We have 13 crystals that contain cobalt to choose from. We want one with a maximum lasting d-shell moment of 2.900 μB, give or take 0.100 μB. Each candidate is calculated in turn with PBEsol+DMFT in w2dynamics 1.1.5 on the bands of Quantum ESPRESSO 7.5. We did not relax the structures with the same method. That step was done with r2SCAN. The calculations assume a paramagnet at 600 K. Here is the maximum instantaneous d-shell moment of each candidate, as found in earlier calculations.

| candidate | max. instantaneous moment of a d shell (μB) |
|---|---|
| Mn2AlCo (F-43m) | 3.42 |
| TaCo3 (Cu3Au type) | 1.44 |
| Co3IrSi4 (R3) | 1.32 |
| Co2SiGe (P2_1) | 1.34 |
| Co2B (I4/mcm) | 1.49 |
| Fe7Co (Fm-3m) | 2.34 |
| AlGaFe2Co4 (P4/mmm) | 2.79 |
| MnCo5Pt2 (I4/mmm) | 3.76 |
| AlGaCo2 (P4/mmm) | 1.34 |
| MnAlCo2 (Pm-3m) | 3.62 |
| Ti2CoRuSb2 (R3m) | 1.62 |
| Ga4Co6Ge3Sn (C2) | 1.37 |
| Al2Co (antifluorite) | 1.30 |

Earlier results for crystals that contain cobalt show that those with a larger maximum instantaneous d-shell moment mostly have a larger maximum lasting d-shell moment. We use this to guide the choice.

1. First candidate: Fe7Co. Its maximum lasting d-shell moment is 1.644 μB.
2. This is too low, so we go to a crystal with a larger maximum instantaneous d-shell moment. That is Mn2AlCo, with 3.42 μB. Its result is 3.161 μB.
3. Too high. The next candidate should have a smaller maximum instantaneous d-shell moment. We choose AlGaFe2Co4, whose maximum instantaneous d-shell moment is 2.79 μB, and get 2.592 μB.

So far the results point to a window. The wanted crystal should have its maximum instantaneous d-shell moment between 2.79 μB and 3.42 μB. That follows from the data and from the rule we searched by. But no untried candidate sits in that window, so the search closes empty. Closest so far: Mn2AlCo, with 3.161 μB.